# Target work function of CoSi (P2_13) and the corresponding thickness of a film with (001) faces

The question is at which thickness of a film with (001) faces the work function of CoSi (P2_13) comes to 4.562 eV, within 0.006 eV. It was answered by calculations with WC using SIESTA. Relaxation of the crystal structures had been carried out with PBEsol before these calculations. Only the values 4.4, 6.6, 8.8 and 11 Å can be sampled in the calculations.

Initially, a value of 4.431 eV was obtained at 11 Å. With the first run placed at the end of the range and its value found to be too low, the settings on one side were excluded. The calculation at 6.6 Å followed and gave 4.487 eV. Since the last step approached the target without reaching it, the setting was moved further, to 4.4 Å, yielding 4.560 eV. This result is within the tolerance, so the search was concluded.

All runs are summarized below in chronological order.

```
thickness (Å)  work function (eV)
11                          4.431
6.6                         4.487
4.4                         4.560
```